The in-plane stress of HfH2 (I4/mmm) is to be brought to -1.46 GPa, within 0.30 GPa, by adjusting the biaxial strain in the (001) plane. Each setting is calculated with RPBE using SIESTA 5.4.2. Calculations are available only at the following settings: -1.6, -0.8, +0.8 and +1.6 %.

The first setting tried is -1.6 %, and the value there is -2.23 GPa.

Because more stretching needs more tensile stress, a value that is too low points the search towards -0.8 %, where the result is -1.28 GPa.

This value is acceptable, being within the tolerance, and the search concludes with two runs in all.

By interpolation, the value would be exactly -1.46 GPa at about -0.952 %.